**Setting the mean nearest-neighbour distance of Nb5MoN6 (P-6m2) through the biaxial strain in the (0001) plane**

For Nb5MoN6 (P-6m2), the aim is to find the biaxial strain in the (0001) plane at which the mean nearest-neighbour distance becomes 2.215 Å, within 0.001 Å. This was done with MACE-MPA-0, using MACE 0.3.16. I should say that runs are possible at -1.6, -0.8, 0, +0.8 and +1.6 % and at nothing in between.

At +0.8 %, the first calculation gave 2.220 Å. Up to now the value is too high. It is known that stretching a crystal usually moves its atoms apart. Following that, the search moves on to −0.8 %, where the result is 2.208 Å. A straight line through the last two runs reaches the target at about +0.13 %. The nearest setting available is 0 %, which gave 2.214 Å. This result is close enough to 2.215 Å, so no further runs are needed. The search took three runs in total.